# Finding the pressure that gives NaBr2F (P4/mmm) a target mean nearest-neighbour distance

At which pressure does the mean nearest-neighbour distance of NaBr2F (P4/mmm) come to 2.3731 Å, within 0.0010 Å? We answer this with LDA calculations in VASP. Runs are available at 0, 0.5, 1 and 1.5 GPa and at no other setting.

The search begins at 1 GPa, which gives 2.3758 Å. It is known that pressure usually brings the atoms closer together. As the present result is too high, the search continues with 1.5 GPa and finds 2.3693 Å. The search ends without a suitable setting. The target of 2.3731 Å lies between the results for 1 GPa and 1.5 GPa, which are neighbours, but neither falls within the tolerance. The closest is 1 GPa, with 2.3758 Å, and a straight line between the two results reaches the target at about 1.21 GPa.